## Biaxial strain in the (001) plane required for a target effective electron mass in Zr3HfO8 (Amm2)

The question is which biaxial strain in the (001) plane brings the effective electron mass of Zr3HfO8 (Amm2) to 0.826 mₑ, with a tolerance of 0.005 mₑ. It is answered with vdW-DF-cx calculations in VASP. The calculations use geometries relaxed earlier with PBE. Results can be obtained for -3, -2, -1 and 0 %, and for no setting in between or beyond.

The search begins at -3 %, which gives 0.922 mₑ. The first run used the setting at one end of the range. Its value was too high. Only settings on one side are left, so -2 % is next. It gives 0.885 mₑ. Fitting a straight line to the last two results puts the target near -0.4 %. The run is made at 0 %, the nearest available setting, giving 0.828 mₑ. The value falls inside the tolerance, which ends the search.

For reference, all runs are tabulated below in the order of execution.

```
strain (%)	electron mass (mₑ)
-3	0.922
-2	0.885
0	0.828
```